For Ni3Sn2Bi2 (C2/m), the biaxial strain in the (001) plane is varied until the volume per atom is 18.26 Å³ within 0.03 Å³. All runs use LDA in SIESTA 5.4.2. The settings open to calculation are -1.5, -0.75, 0, +0.75 and +1.5 %, and no others.

The first run, at -1.5 %, gives 18.15 Å³.

So far the result is too low, and because stretching a crystal usually gives it more volume, the search moves to 0 %: 18.40 Å³.

A straight line through the last two runs reaches the target at about -0.84 %. The nearest available setting, -0.75 %, gives 18.27 Å³.

That is close enough to the target, so the search stops here.